Selecting among crystals of space group Cm that contain tin by shear modulus

Among 11 crystals of space group Cm that contain tin, the one with a shear modulus of 51.45 GPa, within 2.00 GPa, was sought by calculating one candidate after another with PBEsol in the unnamed plane-wave code.

Previous calculations supply the volume per atom for all candidates, listed in the table that follows.

```
candidate      volume per atom (Å³)
Ge3Sn3Te3SeS2                25.547
CdCu2SnSeS3                  21.471
Sn4Se5S3                     25.204
Si2Sn                        24.320
Si8Sn3C                      21.013
Si6GeSn                      21.831
Si3SnC2                      14.980
SiGe6Sn4C                    23.788
Ge2SnTe2Se                   26.246
CdAg2SnTe3S                  30.244
Si4GeSn2C5                   13.560
```

Among crystals of space group Cm that contain tin, a larger volume per atom has mostly gone along with a lower shear modulus in earlier results, which served as a guide in this search. The first calculation, for Ge2SnTe2Se, gives a shear modulus of 27.18 GPa. Being too low, the result leads to Si8Sn3C, a candidate with a smaller volume per atom of 21.013 Å³. Its calculation gives 52.82 GPa. That matches 51.45 GPa within the tolerance, so this crystal is the one being looked for.